Task: among 13 crystals with the Heusler structure, find one with an elastic constant C44 of 71 GPa ± 3 GPa. Each candidate is calculated separately with SevenNet-0 in SevenNet 0.13.0. The mean nearest-neighbour distance of each candidate is known from earlier calculations:

```
candidate  mean nearest-neighbour distance (Å)
MgFeCo2                                 2.5276
Ni2AuSn                                 2.6874
GaFeCo2                                 2.4783
LiGa2Ni                                 2.5632
AlFeCo2                                 2.4701
Al2CoRh                                 2.5469
InFeCo2                                 2.5840
Mg2CdAu                                 2.9262
TiCo2Sn                                 2.6370
HfNi2Sb                                 2.7175
LiGa2Ir                                 2.6427
CuAg2Sn                                 2.8571
Al2CoPt                                 2.5678
```

Earlier results for crystals with the Heusler structure show that those with a larger mean nearest-neighbour distance mostly have a lower elastic constant C44. This guides the choice of candidates.

GaFeCo2 comes first and gives 87 GPa.

Above the target. Next is Al2CoPt, whose mean nearest-neighbour distance is larger at 2.5678 Å, with a result of 56 GPa.

The linear estimate is a mean nearest-neighbour distance of about 2.5245 Å. Of the remaining candidates, MgFeCo2 comes closest with 2.5276 Å, and it gives 70 GPa.

This crystal matches the target value 71 GPa, so the search stops after three runs.